The search runs over 8 films with (11-20) faces that contain selenium. The target work function is 4.5 eV, within 0.1 eV. One candidate at a time gets a PBE calculation in the unnamed code.

We start from what earlier calculations give us. That is the mean nearest-neighbour distance of every candidate, listed below.

```
candidate,crystal structure,film,mean nearest-neighbour distance (Å)
ZnNiSe2(11-20),R-3m,3.6 Å,2.332
MnNiTeSe(11-20),P3m1,5.8 Å,2.435
PtTeSe(11-20),P3m1,7.8 Å,2.536
CrNiTeSe(11-20),–,"8 Å, Se at the surface",2.513
Sn2SeS(11-20),R-3m,10.5 Å,2.803
Cu2TeSe(11-20),P-6m2,10.1 Å,2.469
FeCuSeO(11-20),P3m1,7.0 Å,2.039
ScSb3Te2Se(11-20),R3m,4.2 Å,2.734
```

Earlier results for films with (11-20) faces that contain selenium show a trend. Those with a larger mean nearest-neighbour distance mostly have a smaller work function. We use this to guide the choice.

The search begins with MnNiTeSe(11-20). Its work function is 4.9 eV. The value is above the target. Next comes a crystal with a larger mean nearest-neighbour distance: Sn2SeS(11-20), at 2.803 Å. Its result is 4.2 eV. A linear estimate from the last two points says the mean nearest-neighbour distance should be about 2.645 Å. The closest remaining candidate is ScSb3Te2Se(11-20), with 2.734 Å. Its result is 4.5 eV. This is close enough to 4.5 eV. So this crystal is the one we wanted.